The goal here is to find, among 13 germanium vacancies, one with a defect formation energy of 3.5 eV, within 0.2 eV. Candidates were calculated one after another with r2SCAN in the unnamed plane-wave code. The table lists the outward shift of the neighbours of the candidates, as obtained in earlier calculations.

```
candidate	crystal structure	defect	mean outward shift of neighbours (Å)
Si2Ge9C	P3m1	Ge vacancy (site 2 of 9), cell of 47 atoms	-0.20
Sc5Ta5Ge6	Pm	Ge vacancy (site 1 of 6), cell of 31 atoms	0.00
TiVSi2Ge2	F222	Ge vacancy, cell of 35 atoms	-0.07
GaFe3Ge2	P6/mmm	Ge vacancy, cell of 35 atoms	-0.02
Ti5Ge3O	P6_3/mcm	Ge vacancy, cell of 35 atoms	-0.03
SiGeSn	P3m1	Ge vacancy (next to 4 Si), cell of 23 atoms	-0.62
Si2GeSnC2	I-4m2	Ge vacancy, cell of 29 atoms	-0.28
TiGe2	Fddd	Ge vacancy, cell of 35 atoms	-0.05
Nb5Ge3B	P6_3/mcm	Ge vacancy, cell of 35 atoms	-0.03
Ti5Ge3	P6_3/mcm	Ge vacancy, cell of 31 atoms	-0.02
Si4GeC	P3m1	Ge vacancy, cell of 23 atoms	-0.28
SiGe3O8	P2/m	Ge vacancy (site 2 of 2), cell of 47 atoms	0.05
Ge11Pb	P3m1	Ge vacancy (site 3 of 11), cell of 47 atoms	-0.61
```

Earlier data on germanium vacancies point the way here. Those with a larger outward shift of the neighbours mostly show a higher defect formation energy.

The first candidate is the Ge vacancy in TiGe2, whose defect formation energy comes out at 1.4 eV.

That is too low, so a crystal with a larger outward shift of the neighbours comes next: the Ge vacancy in SiGe3O8, with an outward shift of the neighbours of 0.05 Å. It gives 12.4 eV.

The result lies above the target. We therefore moved to a smaller outward shift of the neighbours and tried the Ge vacancy in Ti5Ge3O (-0.03 Å), which gives 3.4 eV.

That settles it. This crystal is the one looked for, after three runs in total.